**Finding the strain along [11-20] under uniaxial stress that gives Sb8Te9 (R-3m) the wanted uniaxial stress**

Using PET-MAD-S 1.6+D3(BJ) in UPET, I search for the strain along [11-20] under uniaxial stress at which the uniaxial stress of Sb8Te9 (R-3m) equals -0.91 GPa, within 0.08 GPa. I can only run the calculation at the following settings: -2, -1, +1 and +2 %.

A run at +2 % comes first, and it yields 0.73 GPa. My result is too high at this point. Since more stretching needs more tensile stress, the next setting should be +1 %. It gives 0.36 GPa. If I draw a straight line through the last two results, it meets the target near -2.4 %. I run the closest available setting, -2 %, and obtain -0.90 GPa. The result is close enough to the target, so I end the search after three runs.